VASP 6.6.1 calculations with PBEsol guide the search. The target is a lattice parameter c of 12.279 Å for In2Cu3Bi (Amm2), within 0.030 Å. We vary the pressure. Our data set gives results at 0, 2.5, 5 and 10 GPa only.

The first run, at 0 GPa, gives 12.934 Å.

Physics points the way here: pressure usually shortens the lattice parameters. With the value too high, we pick 2.5 GPa. The result is 12.723 Å.

A straight line through the last two runs reaches the target at about 7.8 GPa. The nearest available setting is 10 GPa. It gives 12.291 Å.

We are within the tolerance now, and the search stops after three runs.